### Matching a wanted band gap with one of the crystals that contain indium

We look for a band gap of 0.66 eV, within 0.07 eV, among 11 crystals that contain indium, calculating one candidate at a time with PBEsol in GPAW 26.7.0. All structures had first been relaxed with a separate method, PBE. For guidance we use the mean atomic mass, which is known for all candidates:

| candidate | mean atomic mass (u) |
|---|---|
| YInN2 (P4/nmm) | 57.94 |
| LiMg6InO8 (P4/mmm) | 24.72 |
| In6CoCu2Ag3 (P2/m) | 99.88 |
| In4AsN3 (Pmm2) | 72.03 |
| Al8GaInAs10 (Cm) | 57.48 |
| In4SbN3 (P3m1) | 77.88 |
| BaSrInBiSe6 (F-43m) | 102.26 |
| LiInO2 (I4_1/amd) | 38.44 |
| GaInN2 (Pmn2_1) | 53.14 |
| AlGaInP3 (P3m1) | 50.74 |
| GaInSbAs (R3m) | 95.31 |

In earlier results for crystals that contain indium, the band gap mostly falls as the mean atomic mass rises, so a higher mean atomic mass points to a smaller band gap. This guides our choice.

Candidate one is AlGaInP3, and its band gap is 0.97 eV. The result is above the target, so we move to a higher mean atomic mass. The crystal YInN2, at 57.94 u, gives 0.66 eV. That matches 0.66 eV closely enough, and we have found our crystal.